The question was what biaxial strain in the (100) plane brings the effective electron mass of LuScSi2O7 (C2) to 2.285 mₑ, give or take 0.020 mₑ. I searched for the answer with r2SCAN in the unnamed plane-wave code. Any run I do has to be at one of 0, +1.2, +2.4 and +3.6 %, as no other settings are possible.

I started at 0 % and got 2.173 mₑ.

The value from my first run was too low, and that run had used the last setting available in that direction. That left one side only, so I tried +1.2 % and got 2.274 mₑ. That falls within the tolerance, so I did not need further runs. It took two runs in all.